The aim was a mean nearest-neighbour distance of 1.9165 Å for ScInCu2O4 (P-3m1), to within 0.0010 Å, by adjusting the biaxial strain in the (11-20) plane. The calculations used PBE in VASP. Calculations can only be run at the following settings: -0.75, 0, +0.75 and +1.5 %.

At 0 %, the calculation gives 1.9275 Å. At this point the result is too high. It is known that stretching a crystal usually moves its atoms apart, so the search moves to -0.75 %. This gives 1.9164 Å. This agrees with 1.9165 Å within the tolerance, so no further runs are needed.